## Screening crystals of three elements for a target band gap

The task is to find, among 15 crystals of three elements, one whose band gap is 2.76 eV within 0.20 eV. Calculations use PBE+D3(BJ) in Quantum ESPRESSO, one crystal at a time. The structures used here were relaxed with PBE in advance. Each candidate's mean atomic mass is known beforehand, as listed below.

| candidate | mean atomic mass (u) |
|---|---|
| ZnSeO4 (Cmcm) | 34.7 |
| Zn2TeSe (P3m1) | 84.3 |
| Zn2SiO4 (I-42d) | 31.8 |
| GaInO3 (R32) | 46.5 |
| HgCdSe2 (P-4m2) | 117.7 |
| Cu6SeS5 (P3m1) | 51.7 |
| Mg3CdTe4 (P-43m) | 87.0 |
| GaAlN2 (P-4m2) | 31.2 |
| GaInO3 (R3m) | 46.5 |
| Ag3AuCl4 (I4/mmm) | 82.8 |
| Li2SO4 (P2_1/c) | 15.7 |
| MgZnTe2 (P3m1) | 86.2 |
| K3BrCl2 (Immm) | 44.7 |
| ZnCdSe2 (Pmc2_1) | 83.9 |
| MgZnF4 (Cmmm) | 27.6 |

Earlier results show a pattern for crystals of three elements. Those with a higher mean atomic mass mostly have a smaller band gap, which guides the next pick.

The search starts with ZnCdSe2, which gives 0.72 eV. The result falls short, so the search moves to a lower mean atomic mass: GaInO3 (R32) (46.5 u) yields 1.41 eV. Below the target. A lower mean atomic mass is tried with MgZnF4 (27.6 u), which gives 4.86 eV. On a straight line through the last two points, the target lies near a mean atomic mass of 39.1 u. ZnSeO4 (34.7 u) is nearest and yields 1.90 eV. A linear estimate gives a mean atomic mass of about 32.6 u. The closest remaining candidate is Zn2SiO4, at 31.8 u, with 2.67 eV. With this result the search is complete: this crystal meets 2.76 eV.